# Locating the pressure at which WS2 (R3m) attains a given band gap

At which pressure does the band gap of WS2 (R3m) come to 1.23 eV, within 0.02 eV? This was determined from GLLB-SC calculations performed in GPAW. Structural relaxation had been performed separately, using PBE+D3(BJ), before the properties were calculated. Runs are available at 0, 1.5, 3 and 4.5 GPa and at no other settings.

The first calculation, at 0 GPa, gave 1.38 eV.

An extreme setting was used for the first run, and its value exceeded the target. The remaining candidates therefore all lay to one side of it. Moving to 1.5 GPa gave 1.23 eV.

With this value inside the tolerance, the search was concluded.